**Which pressure gives SiH5CBrN2Cl2 (Pmm2) the wanted volume per atom**

Using VASP with rev-vdW-DF2, we vary the pressure for SiH5CBrN2Cl2 (Pmm2) until its volume per atom comes to 14.765 Å³, within 0.070 Å³. Runs are possible only at 0, 0.5, 1, 1.5 and 2 GPa, so the answer is limited to these settings.

The search begins at 0 GPa, which gives 14.966 Å³. The current result is too high, and pressure lowers the volume per atom. The search accordingly continues with 1 GPa and obtains 14.310 Å³. A linear estimate from the last two runs puts the target near 0.31 GPa. We run at 0.5 GPa, the closest available setting, and obtain 14.614 Å³. The search ends without a match. Settings 0 GPa and 0.5 GPa are neighbours, and their results enclose 14.765 Å³, yet both fall outside the tolerance. Closest is 0.5 GPa at 14.614 Å³. Linear interpolation puts the target near 0.29 GPa.

Every run described above appears in the following table, in order of execution.

```json
[
  {"pressure (GPa)": 0, "volume per atom (Å³)": 14.966},
  {"pressure (GPa)": 1, "volume per atom (Å³)": 14.310},
  {"pressure (GPa)": 0.5, "volume per atom (Å³)": 14.614}
]
```